## Solution: a crystal among crystals that contain strontium with a set formation energy

We search 8 crystals that contain strontium for a formation energy of −0.84 eV/atom, allowing 0.10 eV/atom. The candidates are calculated one after another with PBE, using SIESTA.

We begin from earlier calculations, which give the following volume per atom for the candidates.

```
candidate   structure  volume per atom (Å³)
BaSrTi2O6       Fm-3m                 12.65
BaSrZrPbO6      F-43m                 15.53
BaSr2Ru3O9     P4/mmm                 12.75
Sr2BBrN2         R-3m                 22.20
SrZrSnPbO6     P4/mmm                 14.42
SrGaCu2          R-3m                 21.34
SrLa4PbO8        Amm2                 18.12
Sr2AuC           Cmcm                 25.75
```

Among crystals that contain strontium, a larger volume per atom mostly goes with a higher formation energy, according to earlier results. We use this to choose the next candidate.

1. We begin with BaSrZrPbO6. Its formation energy comes out as −2.60 eV/atom.
2. The value falls short of the target, which points to a crystal with a larger volume per atom. Sr2BBrN2 has 22.20 Å³, and its calculation gives −1.62 eV/atom.
3. A straight line through the last two results puts the target at a volume per atom of about 27.51 Å³. Among the remaining candidates, Sr2AuC comes nearest, with 25.75 Å³, and gives 0.10 eV/atom.

To summarize the outcome: the wanted crystal should have a volume per atom between 22.20 Å³ and 25.75 Å³, judging by the results and by the rule used throughout. None of the untried candidates lies there, so the search stops without a match. For reference, the closest value is −1.62 eV/atom, found for Sr2BBrN2.